**Worked solution: matching the density of Cr3Fe3Sn2 (P-6m2) by choice of strain along [0001] under uniaxial stress**

I want the strain along [0001] under uniaxial stress at which Cr3Fe3Sn2 (P-6m2) has a density of 8.24 g/cm³, to within 0.01 g/cm³. To find it, I run PBE calculations in VASP 6.6.1. For the calculations, I am limited to -2, -1, 0, +1 and +2 %.

A first run at −1 % yields 8.21 g/cm³.

With the value too low, I use the fact that stretching a crystal usually lowers its density and pick −2 % next. This gives 8.24 g/cm³. I am now within the tolerance of the target and stop after two runs.